**Matching of a target longitudinal speed of sound within a set of crystals of space group R-3m**

A longitudinal speed of sound of 5.31 km/s, within 0.20 km/s, is sought among 11 crystals of space group R-3m. For this purpose, the candidates are calculated individually with UPET at the PET-OMat-S level. The volume per atom of each candidate, known from earlier calculations, is listed in the following table.

| candidate | volume per atom (Å³) |
|---|---|
| Ni3Pd | 12.09 |
| VAgTe2 | 24.20 |
| Ta3W2C5 | 10.93 |
| NiAgRu2 | 14.01 |
| ZrTi4N5 | 10.12 |
| Al2Cu5Rh | 12.72 |
| Ti2VMn4W | 12.89 |
| CoCuSi4 | 13.66 |
| Y2Sc5N7 | 12.42 |
| Sc2Fe17C3 | 11.79 |
| Al6InN7 | 9.05 |

The choice of the next candidate was guided by earlier results for crystals of space group R-3m, according to which the longitudinal speed of sound mostly falls as the volume per atom rises.

The search is started with Ni3Pd, which gives 5.53 km/s. This result is too high, so a crystal with a larger volume per atom is taken next: Y2Sc5N7, with a volume per atom of 12.42 Å³. It gives 8.71 km/s. The rule of thumb is not followed by Y2Sc5N7, whose result moved away from the target. Factors other than the volume per atom therefore play a role, and the search is continued. With the result above the target, VAgTe2 is selected next for its larger volume per atom of 24.20 Å³. This yields 2.92 km/s. With the result below the target, CoCuSi4 is selected next for its smaller volume per atom of 13.66 Å³. This yields 6.20 km/s. Since the value is too high, the search moves to a larger volume per atom. For NiAgRu2, with 14.01 Å³, 5.33 km/s is obtained. This is within the tolerance of the target, 5.31 km/s, and this crystal is therefore identified as the one sought. The search ended after five runs.